We determine the strain along [100] under uniaxial stress at which TiO2 (I4_1/amd) has a volume per atom of 11.42 Å³. The tolerance is 0.01 Å³. Calculations use Buckingham as implemented in LAMMPS 22 Jul 2025. Calculations are available only at -0.75, 0, +0.75 and +1.5 %.

We start at 0 %. This gives 11.34 Å³.

The current result is too low. It is known that stretching a crystal usually gives it more volume. This points to +0.75 %, which yields 11.38 Å³.

A linear estimate places the target near +1.50 %. The closest available setting is +1.5 %. The run gives 11.42 Å³.

This is within the tolerance, so no further run is needed.